Screening crystals of space group Cm that contain sulfur for a target band gap

The search covers 9 crystals of space group Cm that contain sulfur and looks for a band gap of 0.40 eV, allowing 0.06 eV. Candidates are calculated singly with SCAN, using VASP. Structural relaxation was carried out earlier with r2SCAN, and the relaxed structures served as input for these calculations. The mean atomic mass of every candidate is already known and is listed in the table below.

| candidate | mean atomic mass (u) |
|---|---|
| Hf4TeSe2S5 | 97 |
| Ti5Se3S | 56 |
| Hg7Te5S2 | 150 |
| Ag10SbPS8 | 74 |
| Ge3Sb2Te3Se2S | 94 |
| Mg2SeS | 40 |
| Cd3SeS2 | 80 |
| Si2Sn2SO7 | 36 |
| Mg2CdHg3S6 | 80 |

Since, among crystals of space group Cm that contain sulfur, the band gap has mostly been smaller where the mean atomic mass is higher, the workflow takes this into account when choosing the next candidate. The first candidate is Mg2CdHg3S6, whose band gap comes out as 0.83 eV. Since the result lies above the target, a crystal with a higher mean atomic mass is taken next: Ge3Sb2Te3Se2S, at 94 u, which gives 0.42 eV. This crystal is therefore the one the search was looking for, and the search ends after two runs.